### Finding the share of Sc replaced by Al that gives YSc4N5 (C2/m) a chosen lattice parameter a

Calculations with PBEsol in VASP 6.6.1 are used to find the share of Sc replaced by Al at which YSc4N5 (C2/m) has a lattice parameter a of 10.2986 Å. A deviation of up to 0.0400 Å is accepted. Runs can only be done at 0, 25, 50, 75 and 100 %.

The search starts at 100 %. The result is 9.8621 Å. The result of the first run, taken at an end of the available settings, is too low. This leaves the settings on one side only. With 50 %, the calculation gives 10.2783 Å. This is within the tolerance. The search is complete.